The aim is a crystal among 8 films that contain lithium whose electron affinity is 1.3 eV, within 0.1 eV. The electron affinity is obtained with LAK in VASP 6.6.1 for one candidate after another. Before these calculations, all structures had been relaxed with r2SCAN.

Earlier calculations provide the band gap of all candidates. They are listed here.

```
candidate,crystal structure,film,band gap (eV)
Li4HN(110),I4_1/a,3.4 Å,1.27
LiC(100),Immm,7.3 Å,4.03
Li2CN2(100),I4/mmm,3.7 Å,3.81
Li2S(11-20),P6_3/mmc,5.8 Å,3.36
Li2GePbS4(100),I-42m,16.2 Å,2.34
LiCl(110),rock salt,19.7 Å,5.83
LiBO2(010),P2_1/c,6.6 Å,5.87
Li2GeO3(100),Cmc2_1,14.5 Å,4.62
```

The choice among films that contain lithium is guided by earlier results. Within films that contain lithium, a larger band gap mostly comes with a smaller electron affinity.

First, Li2GeO3(100) is calculated: 1.9 eV. With the value too high, the next candidate is LiCl(110), with a larger band gap (5.83 eV). It yields 1.3 eV. The crystal matches the target of 1.3 eV. The search ends after two runs.